Let's find which of 12 crystals of space group C2/m reaches a band gap of 2.314 eV, within 0.100 eV. The band gap of each candidate comes from PBE+D3(BJ) in CP2K 2026.2, one at a time. So before starting, here is the formation energy of each candidate, as found in earlier calculations.

```
candidate  formation energy (eV/atom)
AlInO3                        −2.2877
Hg6Si2O7                      −1.2278
MgZnH4O4                      −1.4643
HgBiO2                        −0.7366
Sr2SnPbO6                     −2.0225
GeSn2Se6                      −0.2555
Lu2AlGaO6                     −2.9351
ZnGeO3                        −1.5084
SbBr3                         −0.8585
Li2ZnGeO4                     −1.8201
Bi4AsBrO4                     −0.8344
Al2O3                         −3.0610
```

Among crystals of space group C2/m, a higher formation energy has mostly gone with a smaller band gap in earlier results, so we can use the formation energy as a guide.

1. First we calculate Lu2AlGaO6. The result is 3.337 eV.
2. Since that's too high, we look for a higher formation energy. For AlInO3 the formation energy is −2.2877 eV/atom, and the result is 2.340 eV.

This is close enough to the target of 2.314 eV, so the search can stop with this crystal.